Which of 10 crystals that contain lithium has a Young's modulus of 145.99 GPa, within 4.00 GPa? We calculate the Young's modulus one candidate at a time with r2SCAN in the unnamed code. Earlier calculations provide the following volumes per atom for the candidates.

| candidate | volume per atom (Å³) |
|---|---|
| LiSc2Co (Heusler) | 16.491 |
| LiHf2 (I4/mmm) | 20.886 |
| LiAl (Fd-3m) | 15.946 |
| Li4Zn4As3P (P-43m) | 16.723 |
| Li2LuInO4 (I-4m2) | 11.311 |
| Li2NiO2 (Immm) | 9.201 |
| LiBiTe2 (R-3m) | 29.925 |
| Li2MgAg (P4/mmm) | 17.691 |
| LiAg7 (Fm-3m) | 17.011 |
| LiNbO3 (R3c) | 10.581 |

In earlier results for crystals that contain lithium, candidates with a larger volume per atom were mostly those with a lower Young's modulus. This informs which one we try next.

We start with LiAg7, which gives 89.15 GPa. The value is too low, and Li2NiO2, having a smaller volume per atom of 9.201 Å³, is therefore examined. It gives 147.85 GPa. This is the crystal we were after, which completes the search.